The maximum zone-centre phonon frequency without LO shift across crystals of space group Pmmm and the crystal closest to a target

We are looking among 9 crystals of space group Pmmm for one with a maximum zone-centre phonon frequency without LO shift of 519.57 cm⁻¹, give or take 10.00 cm⁻¹. Each candidate is calculated separately with MACE-MPA-0 in MACE 0.3.16. Here is the mean atomic mass of every candidate, which we know beforehand.

| candidate | mean atomic mass (u) |
|---|---|
| AgGeB4 | 37 |
| Ni2PdPt | 105 |
| Fe3Ni5Pt4 | 103 |
| Fe3Ni7Pt2 | 81 |
| Nb3Al5 | 52 |
| AlAuPt10P2 | 160 |
| TiNbAl2 | 49 |
| CoAgW2 | 134 |
| Mn3In2Ru3C2 | 72 |

Earlier results for crystals of space group Pmmm show that those with a higher mean atomic mass mostly have a lower maximum zone-centre phonon frequency without LO shift. We use this to choose the next candidate.

The first calculation, for Fe3Ni5Pt4, gives a maximum zone-centre phonon frequency without LO shift of 242.47 cm⁻¹. That is too low, so the next pick has a lower mean atomic mass: AgGeB4, at 37 u. It gives 519.28 cm⁻¹. This is the crystal we were after, found after two runs.